Which of 12 crystals that contain silicon has a density of 5.80 g/cm³, within 0.20 g/cm³? The density is calculated with PBEsol in the unnamed plane-wave code, one candidate at a time.

Each candidate is listed below with its mean atomic mass, which is already known.

| candidate | structure | mean atomic mass (u) |
|---|---|---|
| Si3GeAs4SeO | P1 | 55.2 |
| ZrTiSi2 | Pmn2_1 | 48.8 |
| ZrSiN2O | Cc | 32.7 |
| YbSi | Cmcm | 100.6 |
| NiPdSiGe | Pm | 66.5 |
| Ti2SiPbO8 | P3m1 | 38.3 |
| Pt2SiGe | Pmn2_1 | 122.7 |
| PdRuSi2 | P4/mmm | 65.9 |
| Ni2AgSi | Heusler | 63.3 |
| Ba3SiO5 | I4/mcm | 57.8 |
| Si2Ge3Pb | I-4m2 | 80.2 |
| Si9GeC4 | Cm | 26.7 |

As a guide, earlier data on crystals that contain silicon show that the density is mostly higher for those whose mean atomic mass is higher. First, Ti2SiPbO8 is calculated. Its density is 2.62 g/cm³. The value lies below the target, so NiPdSiGe, whose mean atomic mass is higher at 66.5 u, is calculated next. It gives 7.99 g/cm³. Drawing a straight line through the two latest results gives a mean atomic mass of roughly 55.0 u. Among the candidates left, Si3GeAs4SeO (55.2 u) is closest and gives 3.99 g/cm³. From a straight line through the last two results, the target corresponds to a mean atomic mass of about 60.3 u. The nearest candidate left is Ba3SiO5, with 57.8 u. It gives 5.91 g/cm³. This matches the target within the tolerance, so this crystal is the one sought.